## How the strain along [111] under uniaxial stress changes the volume per atom of Cs2CuF6 (Fm-3m)

Here is our question. At which strain along [111] under uniaxial stress does the volume per atom of Cs2CuF6 (Fm-3m) reach 20.883 Å³, within 0.009 Å³? We answer it with PBE calculations in GPAW. Keep in mind that only a few settings are available. They are -3, -2, -1 and 0 %.

First we try 0 %. We obtain 21.073 Å³. The current value is too high. Here the physics helps, since stretching a crystal usually gives it more volume. The next setting is therefore -2 %. It gives 20.930 Å³. The last two runs define a straight line. That line hits the target near -2.7 %. We run at -3 %, the nearest setting, and obtain 20.885 Å³. This value lies within the tolerance. The search ends after three runs.